Among 12 films that contain oxygen, one with an electron affinity of 4.120 eV, within 0.100 eV, is sought. Candidates are calculated one at a time with PBE+D3 in GPAW. The crystal structures were relaxed beforehand with PBE. Values of band gap for the candidates, taken from earlier calculations:

| candidate | crystal structure | film | band gap (eV) |
|---|---|---|---|
| Si2SO3(001) | – | 7 Å, S at the surface | 2.88 |
| Ge2N2O(010) | Cmc2_1 | 11.7 Å | 1.73 |
| SiO2(100) | rutile | 8.5 Å | 4.61 |
| ZnSnO3(100) | C2/m | 10.4 Å | 1.61 |
| Al2O3(0001) | R-3c | 13.1 Å | 4.76 |
| AlGaO3(0001) | R-3 | 13.4 Å | 3.49 |
| In2O3(0001) | R-3c | 7.4 Å | 1.52 |
| MgO(110) | rock salt | 7.5 Å | 1.89 |
| ZnO(001) | rock salt | 13.0 Å | 0.70 |
| ZnBe3O4(010) | Amm2 | 6.8 Å | 0.49 |
| CdSnO3(100) | C2/m | 17.4 Å | 0.77 |
| BAsO4(100) | I-4 | 6.9 Å | 3.32 |

The choice is guided by earlier results for films that contain oxygen: where the band gap is larger, the electron affinity is mostly smaller. The first candidate is In2O3(0001), with an electron affinity of 5.067 eV. The result is too high, so Si2SO3(001) follows, with a larger band gap of 2.88 eV. It yields 4.183 eV. Si2SO3(001) meets the target of 4.120 eV with 4.183 eV, after two runs.